The task is to find the biaxial strain in the (0001) plane that gives WMoSe2S2 (P3m1) a strain normal to the plane of 0.77 %, to within 0.07 %. The runs use PBE+D3(BJ) in the unnamed plane-wave code. Calculations are available only at the following settings: -2, -1, +1 and +2 %.

We start at +1 % and obtain -0.35 %.

So far the result is too low. It is known that a crystal that is stretched in a plane usually gets thinner across it. The search therefore continues with -1 % and obtains 0.37 %.

The last two runs, joined by a straight line, point to about -2.1 %. The run at -2 %, the nearest setting, gives 0.73 %.

This lies within the tolerance of the target, so the search ends after three runs.